For ZrSnS4 (Imma), the share of Zr replaced by Hf was varied to bring the lattice parameter c to 10.43 Å, within 0.01 Å. Each run was a PET-MAD-S 1.6+D3(BJ) calculation in UPET 0.3.1. Runs were possible only at the settings 0, 25, 50, 75 and 100 %, so the calculations were limited to these values.

The first setting tried was 25 %, and the result was 10.40 Å. The value was below the target. Since one run could not show the direction, a second run was made at 75 %, which gave 10.35 Å. The last step had moved the result away from the target, so the search turned to the other side. The run at 0 % gave 10.43 Å. Since this lay within the tolerance, no further runs were needed, and three runs had been made in total.